# Biaxial strain in the (010) plane as a control of the density in ZrTiPb2O6 (Pmm2)

At which biaxial strain in the (010) plane does the density of ZrTiPb2O6 (Pmm2) come to 7.53 g/cm³, within 0.01 g/cm³? We answer this with PBE calculations in GPAW. Calculations are available only at 0, +0.5, +1 and +1.5 %.

We begin at +1.5 %, which gives 7.38 g/cm³.

The value so far is too low. Since stretching a crystal usually lowers its density, the next run used +0.5 %, which gave 7.48 g/cm³.

A straight line through the last two runs reaches the target at about 0.00 %. The nearest available setting, 0 %, gives 7.53 g/cm³.

This value falls within the tolerance, and no further runs are needed.